The aim is to find the pressure at which the band gap of BaSn2PbO6 (Pmm2) reaches 0.905 eV, within 0.060 eV. Calculations with PBE+D3(BJ) in SIESTA are used to answer this. Calculations are available only at the settings 0, 4, 8 and 16 GPa.

At 0 GPa, the first calculation yields 0.428 eV. The result of the first run, made at an end of the range, is too low. Only settings on one side are left, and 8 GPa comes next, giving 1.011 eV.

The runs at 0 GPa and 8 GPa enclose the target, so 4 GPa, which lies between them, is tried next and gives 0.724 eV. Between the neighbouring settings 4 GPa and 8 GPa, the result passes the target of 0.905 eV, but neither setting gives a value within the tolerance. The closest result, 1.011 eV, belongs to 8 GPa. A linear estimate between the two puts the target at about 6.5 GPa.